### Which of the crystals of space group Cmmm has the wanted transverse speed of sound

Which of 13 crystals of space group Cmmm has a transverse speed of sound of 1.9 km/s, within 0.1 km/s? We calculate the transverse speed of sound for one candidate at a time with PBEsol in the unnamed plane-wave code.

The mean nearest-neighbour distance of every candidate is known from earlier calculations. The table lists them.

| candidate | mean nearest-neighbour distance (Å) |
|---|---|
| VW3 | 2.6474 |
| TiMo | 2.6395 |
| CaSnS2 | 2.8430 |
| V5Ru | 2.5425 |
| NbAl6W | 2.6872 |
| Co2IrSn3 | 2.6194 |
| CoIr2Sn3 | 2.6543 |
| Mo4C3 | 2.1300 |
| TiSiC | 1.9637 |
| Al4Ni3Ag | 2.5225 |
| Sc2InF9 | 2.0145 |
| Pb6Te4SeS | 3.0681 |
| ScWO4 | 1.9687 |

In crystals of space group Cmmm, a larger mean nearest-neighbour distance tends to come with a lower transverse speed of sound. Earlier results show this, and it steers the next pick.

First comes TiMo, with a result of 2.6 km/s.

We need to come down, so we choose Pb6Te4SeS, whose mean nearest-neighbour distance is larger, at 3.0681 Å. This gives 1.8 km/s.

That matches the target of 1.9 km/s. The search ends here.